Volume per atom of Si2GeSn (R3m) as a function of strain along [11-20] under uniaxial stress, and where it meets the target

The question here is at which strain along [11-20] under uniaxial stress the volume per atom of Si2GeSn (R3m) reaches 24.287 Å³, within 0.010 Å³. I answered it with PBEsol calculations in SIESTA 5.4.2. I should say that runs are possible at -1.5, -1, -0.5 and 0 % and at nothing in between.

The first run was at 0 %, with a result of 24.409 Å³. Up to now the value is too high. It is known that stretching a crystal usually gives it more volume. Following that, the search moves on to -0.5 %, where the result is 24.346 Å³. A linear estimate from the last two runs gives about -0.97 %. The next run was therefore at -1 %, the nearest available setting, with a result of 24.282 Å³. This result is close enough to 24.287 Å³, so no further runs are needed. The search took three runs in total.